Which of 12 crystals of space group Fm-3m that contain sulfur has a formation energy of -1.3504 eV/atom, within 0.0400 eV/atom? The formation energy is calculated with PET-OMAD-S in UPET 0.3.1, one candidate at a time.

For each candidate, the mean nearest-neighbour distance from earlier calculations is given in the table below.

```
candidate  mean nearest-neighbour distance (Å)
Cs2TaNbS6                               2.6265
Ba2LaSbS6                               2.7122
ScTaGe2S6                               2.5736
ScTaPb2S6                               2.5979
Ba3WS6                                  2.6721
Ba2SbAsS6                               2.6389
Cd3WS6                                  2.5658
Ba2ScSbS6                               2.6725
Mg2ScTaS6                               2.5848
ScPb2BiS6                               2.6721
Cs2TaBiS6                               2.6857
ScPb2AsS6                               2.5598
```

Among crystals of space group Fm-3m that contain sulfur, those with a larger mean nearest-neighbour distance have mostly been found to have a lower formation energy. The choice is guided accordingly.

For Cs2TaNbS6, the first candidate, a formation energy of -1.0666 eV/atom is calculated. The value exceeds the target. Next, Ba3WS6 is chosen for its larger mean nearest-neighbour distance (2.6721 Å), and -1.2562 eV/atom is obtained. A straight line through the last two results puts the target at a mean nearest-neighbour distance of about 2.6948 Å. Of the remaining candidates, Cs2TaBiS6 comes nearest (2.6857 Å) and gives -0.6684 eV/atom. Contrary to the rule of thumb, the result for Cs2TaBiS6 moved away from the target. The mean nearest-neighbour distance is therefore not a sufficient guide, and the search is continued. As the value lies above the target, Ba2LaSbS6 is selected, having a larger mean nearest-neighbour distance of 2.7122 Å. It gives -1.3293 eV/atom. The crystal looked for is thus identified, its result matching the target of -1.3504 eV/atom.